For HgTe (zinc blende), the pressure is varied until the volume per atom equals 36.03 Å³ within 0.20 Å³. All runs use PET-OMat-S in UPET 0.3.1. Only the settings 0, 1, 2 and 4 GPa can be used for runs.

First, 0 GPa is tried, giving 37.07 Å³.

The value so far is too high. Since pressure lowers the volume per atom, 1 GPa was run next. It gave 35.98 Å³. This is within the tolerance of the target, and the search ends.